Dependence of the lattice parameter a of SiC (wurtzite) on share of C replaced by Ge

The share of C replaced by Ge required for SiC (wurtzite) to have a lattice parameter a of 3.5763 Å, within a tolerance of 0.0400 Å, is found through a series of LDA calculations in SIESTA 5.4.2. Runs can be carried out at 0, 33.3, 66.7, 83.3 and 100 %, and at no other setting.

Starting at 83.3 %, the calculation returns 3.7398 Å.

This value is too high, and a single run does not show which direction to take, so a second run is made at 33.3 %. It gives 3.3211 Å.

A straight line through the last two runs reaches the target at about 64 %. The nearest available setting is 66.7 %, which gives 3.5985 Å.

This satisfies the tolerance, which concludes the search.

The runs described above are listed below in the order in which they were performed.

| share replaced (%) | a (Å) |
|---|---|
| 83.3 | 3.7398 |
| 33.3 | 3.3211 |
| 66.7 | 3.5985 |